For Ni5Pd3Si8 (Pm), I want to know at which biaxial strain in the (010) plane the mean nearest-neighbour distance equals 2.3203 Å to within 0.0010 Å. I run MACE with MACE-MPA-0 at a series of settings to find out. I can only run calculations at the following settings: -3, -1.5, 0, +1.5 and +3 %.

At 0 % I get 2.3291 Å. The value so far was too high. Since stretching a crystal usually moves its atoms apart, I moved to -1.5 %, on the side this points to, and obtained 2.3232 Å. The direction was right, but the step was too short. The next run, further on at -3 %, gives 2.3199 Å. This result lies within the tolerance, and I ended the search at this point. From interpolation between the runs, I put the exact point for 2.3203 Å at about -2.82 %.